The task is to find the share of Ba replaced by Sr at which BaIF (P4/nmm) has a mean nearest-neighbour distance of 2.8785 Å, within 0.0090 Å, using PBE calculations in Quantum ESPRESSO. Here the choice is restricted: a run can be set up at 0, 25, 50, 75 and 100 %, but nowhere else.

At 25 %, the starting point, the result is 2.9119 Å.

That is too high, and one run does not show which way to go, so a second run is made at 0 %. It gives 3.0199 Å.

Since the last step took the value away from the target, the next calculation goes the opposite way, to 75 %. It returns 2.8498 Å.

The target lies between the results at 25 % and 75 %, so the next run is at 50 %, between the two. It gives 2.8768 Å.

That is within the tolerance, so the search ends after four runs.

For exactly 2.8785 Å, interpolation between the runs gives a setting of about 48.8 %.